The question is which of 9 crystals of the CsCl type has a refractive index of 1.77, within 0.03. We calculate the refractive index with PBE in Quantum ESPRESSO, one candidate at a time. Each candidate's band gap is already known from earlier calculations, and the table shows them.

| candidate | band gap (eV) |
|---|---|
| CsI | 3.69 |
| CsCl | 5.03 |
| LiCl | 4.39 |
| TlCl | 2.19 |
| RbF | 5.93 |
| RbCl | 4.76 |
| AgCl | 0.58 |
| CsBr | 4.26 |
| NaCl | 3.95 |

For crystals of the CsCl type, the band gap and the refractive index have mostly moved in opposite directions in earlier results: a larger band gap, a lower refractive index. That tells us where to look next. We start with CsCl, and its refractive index comes out at 1.66. We're under the target, so the next candidate should have a smaller band gap. LiCl has 4.39 eV, and it comes out at 1.76. That is within the tolerance, so this crystal is the one we were looking for, found after two runs.